A target elastic constant C11 among crystals that contain lead

We search 10 crystals that contain lead for an elastic constant C11 of 67.44 GPa. The tolerance is 10.00 GPa. Candidates are calculated one at a time with LDA in VASP.

For each candidate, earlier calculations provide the formation energy. These values are collected below.

| candidate | structure | formation energy (eV/atom) |
|---|---|---|
| Pb5SeS4 | I4/mmm | -0.593 |
| TaAlPb2O6 | P4/mmm | -2.584 |
| BaHf2PbO6 | P4/mmm | -3.344 |
| Mg2Pb | antifluorite | -0.088 |
| BePbN2 | I-42d | -0.152 |
| Pb2SeS | P4/mmm | -0.560 |
| CdPbTeSe | R3m | -0.383 |
| SrZr2PbO6 | Fm-3m | -3.220 |
| SiPbS4 | P-4m2 | -0.256 |
| PbTiO3 | cubic perovskite | -2.674 |

Earlier results for crystals that contain lead show a trend. Those with a higher formation energy mostly have a lower elastic constant C11. We use this to guide the choice.

1. First candidate: PbTiO3, with an elastic constant C11 of 347.36 GPa.
2. Above the target, so we move to a higher formation energy. Mg2Pb (-0.088 eV/atom) yields 71.17 GPa.

This is the crystal we were looking for. Its result matches the target, 67.44 GPa.